Adjustment of biaxial strain in the (110) plane to reach the required shear modulus of B2PN (I-42d)

At which biaxial strain in the (110) plane does the shear modulus of B2PN (I-42d) come to 225 GPa, within 1 GPa? PBEsol calculations in Quantum ESPRESSO 7.5 were used to find out. Runs were restricted to 0, +0.5, +1 and +1.5 %.

At +1.5 %, the initial run yielded 215 GPa.

The initial setting was at one end of the range, and the result was too low. All remaining candidates lay on one side of it. The next run used +0.5 % and gave 222 GPa.

A linear estimate from the last two results put the target at about +0.07 %. The run was made at 0 %, the closest setting, and gave 225 GPa.

That value lay within the tolerance, and the search was closed.

A complete log of the runs, in order of execution, follows.

```
strain (%)  shear modulus (GPa)
1.5                         215
0.5                         222
0                           225
```